On the choice of pressure for a given volume per atom of PdMoTe4 (P-3m1)

Calculations with rev-vdW-DF2, performed in VASP 6.6.1, are used to determine the pressure at which the volume per atom of PdMoTe4 (P-3m1) equals 24.79 Å³ to within 0.05 Å³. Within this study, a crystal can be evaluated at 0, 0.5, 1, 1.5 and 2 GPa only.

The first run, at 0 GPa, gives 25.32 Å³. So far the value is too high. It is known that pressure lowers the volume per atom. The search therefore moves to 0.5 GPa, and the result is 25.05 Å³. A straight line through the last two results reaches the target at about 0.98 GPa. The nearest available setting, 1 GPa, gives 24.82 Å³. This is within the tolerance around the target, and no further runs are needed. The search required three runs in total.